For 9 crystals that contain copper, the task is to find one whose transverse speed of sound equals 3.214 km/s within 0.050 km/s, by calculating the transverse speed of sound of single candidates in SevenNet 0.13.0 with SevenNet-l3i5+D3(BJ). For each candidate, the volume per atom has been obtained in earlier calculations. These values are listed here.

| candidate | structure | volume per atom (Å³) |
|---|---|---|
| CeCuSnH | P-3m1 | 17.34 |
| CeCuSiH | P-3m1 | 14.88 |
| LaAlCu2O4 | C2/m | 13.60 |
| ScAlCu2O4 | P-3m1 | 11.32 |
| In2Cu2Se3S | C2 | 23.48 |
| ScAlCu2O4 | C2/m | 11.35 |
| CeCuGeH | P-3m1 | 15.37 |
| AlGaCu2O4 | P-3m1 | 10.50 |
| AlInCu2O4 | P-3m1 | 11.86 |

The choice of candidates is guided by earlier results for crystals that contain copper, in which a larger volume per atom mostly goes with a lower transverse speed of sound.

Starting with AlInCu2O4, a value of 2.888 km/s was obtained.

As the last result is too low, AlGaCu2O4, with a smaller volume per atom (10.50 Å³), was calculated next and gave 3.373 km/s.

A linear estimate from the last two points places the target near a volume per atom of 10.95 Å³. The closest remaining candidate is ScAlCu2O4 (P-3m1), at 11.32 Å³, which yielded 3.235 km/s.

With this result inside the tolerance, the search among the crystals was concluded after three runs.